Crystals of space group Cm that contain sulfur screened by band gap

Among 14 crystals of space group Cm that contain sulfur, one with a band gap of 3.5 eV, within 0.1 eV, was sought. Each candidate was calculated in turn with HSE06 in VASP. All crystal structures came from an earlier relaxation with r2SCAN.

Known values of mean atomic mass for the candidates are listed below.

```json
[
  {"candidate": "Cu4Hg2GePbSe2S6", "mean atomic mass (u)": 80.3},
  {"candidate": "GaCd2AgSe3S", "mean atomic mass (u)": 83.9},
  {"candidate": "Zn4TeSe2S", "mean atomic mass (u)": 72.4},
  {"candidate": "Cu2SnS3", "mean atomic mass (u)": 57.0},
  {"candidate": "MgZrS3", "mean atomic mass (u)": 42.3},
  {"candidate": "GaAgHg2Se3S", "mean atomic mass (u)": 106.0},
  {"candidate": "In2Se2S", "mean atomic mass (u)": 83.9},
  {"candidate": "Mg4TeSeS2", "mean atomic mass (u)": 46.0},
  {"candidate": "SnPb2Te2S", "mean atomic mass (u)": 136.7},
  {"candidate": "Cd2TeS", "mean atomic mass (u)": 96.1},
  {"candidate": "ZnCd2Hg3Te3S3", "mean atomic mass (u)": 114.2},
  {"candidate": "Li2MgSiSe3S", "mean atomic mass (u)": 41.9},
  {"candidate": "Ag4TeSeS4", "mean atomic mass (u)": 76.6},
  {"candidate": "Al2Se2S", "mean atomic mass (u)": 48.8}
]
```

Candidates were chosen using a trend seen in earlier results for crystals of space group Cm that contain sulfur, where a higher mean atomic mass mostly came with a smaller band gap.

In2Se2S was taken as the first candidate. Its band gap was 1.2 eV. The value fell short of the target, so the search moved to a lower mean atomic mass, taking Li2MgSiSe3S (41.9 u). It gave 3.5 eV. The search ended here, since this crystal was the one being looked for.